## Tuning the density of AlIn2As2P (Cm) through the pressure

At which pressure does the density of AlIn2As2P (Cm) come to 5.09 g/cm³, within 0.01 g/cm³? Calculations with LDA in VASP answer this. Results are available for 0, 1.5, 3 and 4.5 GPa, and nowhere in between.

At 0 GPa, the starting run gives 4.89 g/cm³.
It is known that pressure raises the density. With the current value too low, the next setting is 3 GPa, and it gives 5.09 g/cm³.
Since this lies within the tolerance of the target, no further runs are needed.